The task is to find, among 12 crystals that contain aluminium, a crystal whose minimum direct gap is 2.53 eV, allowing a deviation of 0.10 eV. We calculate the candidates one after another with r2SCAN in the unnamed code. Before we begin, it is helpful to see the volume per atom of each candidate. The values in the table come from earlier calculations.

| candidate | volume per atom (Å³) |
|---|---|
| AlBAs2 (R3m) | 18.294 |
| Al2In2S5O (C2) | 17.941 |
| Ga3AlN4 (R-3m) | 9.092 |
| Al2SbAs (Pmn2_1) | 25.995 |
| AlGa3P4 (R3m) | 20.334 |
| La2YAl3O9 (P4/mmm) | 10.571 |
| AlGa3As2P2 (Cm) | 21.531 |
| GaAlSb2 (I-42d) | 29.163 |
| Al2In2As3P (Amm2) | 24.826 |
| AlBiO3 (R3c) | 11.129 |
| Al2GaInN4 (I-4) | 11.783 |
| AlIn5N6 (Pmm2) | 14.619 |

To choose among the candidates, we can draw on earlier results for crystals that contain aluminium. In these, crystals with a larger volume per atom mostly have a smaller minimum direct gap. We begin with La2YAl3O9. Its minimum direct gap comes out as 4.08 eV. This is too high, so we next choose a crystal with a larger volume per atom: AlGa3P4, whose volume per atom is 20.334 Å³. It gives 2.17 eV. A linear estimate from the last two results suggests a volume per atom of roughly 18.494 Å³. Among those left, AlBAs2 is the nearest, at 18.294 Å³. Its result is 0.87 eV. This is a step in the wrong direction, although the rule of thumb suggested otherwise. The volume per atom is clearly not all that counts, as the case of AlBAs2 shows. We are below the target, so we look for a smaller volume per atom. The choice falls on Al2GaInN4, with 11.783 Å³, which gives 2.55 eV. Since the value lies within the tolerance, this is the crystal we set out to find. In total the search required four runs.